This entry finds the biaxial strain in the (0001) plane at which the density of states near the Fermi level of GePbSe3 (P3m1) reaches 0.48 states/eV per atom, within 0.01 states/eV per atom. Calculations with PBE in CP2K supply each value. A separate method, rVV10, supplies the relaxed crystal structures used here. Only the settings -3, -1.5, 0, +1.5 and +3 % are available for this search.

The search begins at 0 %, which yields 0.42 states/eV per atom. The result lies below the target. A second run at +1.5 % shows the direction and gives 0.45 states/eV per atom. A straight line through the last two runs reaches the target at about +3.0 %. The nearest available setting is +3 %, and it gives 0.48 states/eV per atom. The value falls within the tolerance of the target, which ends the search.